Our goal is a crystal with a minimum direct gap of 0.46 eV, within 0.06 eV, among 13 crystals that contain tellurium. With HSE06@PBE in GPAW, we calculate one candidate at a time until we find one. All calculations start from structures that were relaxed with PBE+D3(BJ) in a previous step. To guide the choice, the table below lists the mean atomic mass of each candidate, which is already known.

```
candidate     structure  mean atomic mass (u)
WMoTe2S2           P3m1                   100
Ga3Te2Se           C2/m                    91
GaIn3Te2Se2        P3m1                   103
BiSb3Te3Se3          Cm                   119
Bi5SbTe9             Cm                   154
Mo5Te3Se7            Cm                    94
ZnSnTeSe            R3m                    98
HgPbTe2             R3m                   166
W4TeS7               Cm                    91
In2Sb2Te3Se3         Cm                   109
CdMoTeO6        P-42_1m                    48
Ga4TeSe3           P3m1                    80
HfGeTe4          Cmc2_1                   127
```

For crystals that contain tellurium, earlier results suggest that a higher mean atomic mass mostly goes with a smaller minimum direct gap. This trend helps us decide which candidate to try next.

Our first choice is HfGeTe4. Its minimum direct gap is 0.59 eV.

Too high. A crystal with a higher mean atomic mass should bring us closer, so we try Bi5SbTe9 with 154 u, which gives 0.49 eV.

This crystal is therefore the one we were looking for, and the search ends here.